At which pressure does the lattice parameter a of AlCoAg2 (P4/mmm) reach 3.742 Å, within 0.002 Å? We answer this with PBEsol calculations in the unnamed plane-wave code. Runs are possible only at 0, 2, 4 and 6 GPa.

A first calculation at 6 GPa yields 3.731 Å. The value so far is too low. Since pressure usually shortens the lattice parameters, the next setting is 4 GPa. It gives 3.743 Å. The value 3.743 Å at 4 GPa meets the target of 3.742 Å. This took two runs.